W3Se4O5 (Amm2): adjusting the pressure to match a given volume per atom

We want the pressure that brings the volume per atom of W3Se4O5 (Amm2) to 21.068 Å³, with a tolerance of 0.060 Å³. To find it, we run calculations with rev-vdW-DF2 in Quantum ESPRESSO at several settings. Only the settings 0, 0.5, 1, 1.5 and 2 GPa are open to us, so we work with these.

Our first try is at 0.5 GPa, and it comes out at 22.000 Å³. The current value is too high, and pressure lowers the volume per atom. Both together point to 1.5 GPa as the next setting. Running it gives 21.383 Å³. Drawing a straight line through the last two points, we expect the target near 2.01 GPa. We run the closest setting, 2 GPa, and get 21.104 Å³. We are within the tolerance now, and the search stops.